Screening of crystals that contain silicon for a given elastic constant C13

Target: elastic constant C13 of 54.9 GPa (tolerance 4.0 GPa). Candidates: 12 crystals that contain silicon. Method: PBEsol, VASP, one candidate per run. Values of the formation energy, known from earlier calculations, are:

```
candidate   structure  formation energy (eV/atom)
Mg4SiGeO8        P3m1                      −2.627
Si3GeC4          P3m1                      −0.101
TiSiO4          I-4m2                      −2.923
Cu2HgSiTe4      I-42m                      −0.086
Si11Ge           P3m1                       0.013
TaSi2          P6_222                      −0.580
VWSi4          P4/mmm                      −0.498
GaSiO3          P-31m                      −2.386
YTaSiGeO8         I-4                      −2.784
SiGePb6O2      P4/mmm                      −0.141
ZrTaSi2        P4/mmm                      −0.398
TiTaSi          P-62m                      −0.669
```

Among crystals that contain silicon, a higher formation energy has mostly gone with a lower elastic constant C13 in earlier results, and the search uses this.

Candidate 1: Mg4SiGeO8, result 64.2 GPa.

The value is too high. GaSiO3, whose formation energy is higher at −2.386 eV/atom, is calculated next and gives 69.8 GPa.

GaSiO3 does not follow the rule of thumb: its result lies further from the target. Formation energy alone does not determine the outcome. Since the value is above the target, TiTaSi is chosen for its higher formation energy (−0.669 eV/atom). Result: 144.3 GPa.

With TiTaSi, the search moved away from the target, showing that formation energy is not all that counts. Since the value is above the target, Si11Ge is chosen for its higher formation energy (0.013 eV/atom). Result: 36.8 GPa.

A straight line through the last two results puts the target at a formation energy of about −0.102 eV/atom. Of the candidates left, Si3GeC4 comes nearest, at −0.101 eV/atom, and it gives 57.6 GPa.

The crystal sought has been found, after five runs.